# A target maximum zone-centre phonon frequency without LO shift among crystals that contain iridium

The question was which of 9 crystals that contain iridium reaches a maximum zone-centre phonon frequency without LO shift of 335 cm⁻¹ within 20 cm⁻¹, and we answered it by calculating one candidate at a time with MACE-MPA-0 in MACE.

Earlier calculations give the mean nearest-neighbour distance of each candidate, listed below.

| candidate | mean nearest-neighbour distance (Å) |
|---|---|
| NiIrGe (Amm2) | 2.380 |
| Pt3IrSi4 (I4mm) | 2.424 |
| Ga2Fe3Co3Ir2 (P4mm) | 2.513 |
| CoIrSi2 (Pmc2_1) | 2.316 |
| HfIrAs (half-Heusler) | 2.654 |
| NbIrRu2O8 (Imm2) | 1.993 |
| CuIr2 (I4/mcm) | 2.421 |
| FePtIr6 (P4/mmm) | 2.699 |
| Hf2Pt3Ir3B2 (P4mm) | 2.229 |

Since crystals that contain iridium with a larger mean nearest-neighbour distance have mostly shown a lower maximum zone-centre phonon frequency without LO shift in earlier results, the candidates are chosen with this in mind. The search began with FePtIr6, with a result of 196 cm⁻¹. Too low, so a smaller mean nearest-neighbour distance was needed next. Ga2Fe3Co3Ir2, with a mean nearest-neighbour distance of 2.513 Å, yields 254 cm⁻¹. A linear estimate from the last two results points to a mean nearest-neighbour distance of about 2.253 Å. Among those left, Hf2Pt3Ir3B2 (2.229 Å) is closest, with a result of 683 cm⁻¹. Joining the last two results by a straight line suggests a mean nearest-neighbour distance of roughly 2.459 Å. The closest remaining candidate is Pt3IrSi4, at 2.424 Å, which yields 360 cm⁻¹. Taken together, the results so far and the rule guiding the search place the wanted crystal at a mean nearest-neighbour distance between 2.424 Å and 2.513 Å, but none of the remaining untried candidates falls in that range. The closest result was that of Pt3IrSi4, at 360 cm⁻¹, so the search ends here after four runs without a match.